It is to be found which of 9 films that contain lead reaches an electron affinity of 3.75 eV to within 0.04 eV. For this, SCAN calculations in VASP 6.6.1 are run on one candidate at a time. Before the values were calculated, the structures were relaxed with PBE. For each candidate, the band gap has been determined in earlier calculations. These values are collected in the table below.

\begin{tabular}{lrrr}
\hline
candidate & crystal structure & film & band gap (eV) \\
\hline
PbS(001) & rock salt & 15.0 Å & 1.075 \\
Ge2PbTe3(11-20) & – & 13 Å, Pb at the surface & 0.497 \\
PbSnS2(11-20) & R-3m & 8.4 Å & 1.313 \\
SnPbSe2(100) & P4/nmm & 6.5 Å & 0.611 \\
PbSe(001) & rock salt & 9.3 Å & 0.981 \\
Pb4SeS3(10-10) & R-3m & 6.2 Å & 0.501 \\
Pb2SeS(11-20) & R-3m & 10.8 Å & 0.260 \\
Sn4PbTe5(110) & I4/mmm & 9.7 Å & 0.400 \\
PbCO3(001) & Pnma & 17.1 Å & 3.663 \\
\hline
\end{tabular}

Among films that contain lead, a larger band gap has mostly been found together with a smaller electron affinity in earlier results. The choice of the next candidate is guided by this.

1. A first calculation was made for PbCO3(001), giving 2.64 eV.
2. The value is too low. The search moves to a smaller band gap. For PbSnS2(11-20), with 1.313 eV, the result is 3.41 eV.
3. According to a straight line through the last two results, a band gap of about 0.275 eV is needed. The nearest remaining candidate, Pb2SeS(11-20) (0.260 eV), gave 4.38 eV.
4. Drawing a straight line through the last two results gives a band gap of about 0.944 eV for the target. Among those left, PbSe(001) (0.981 eV) is nearest, and it yielded 3.75 eV.

With this result, the crystal sought is identified, and the search is stopped.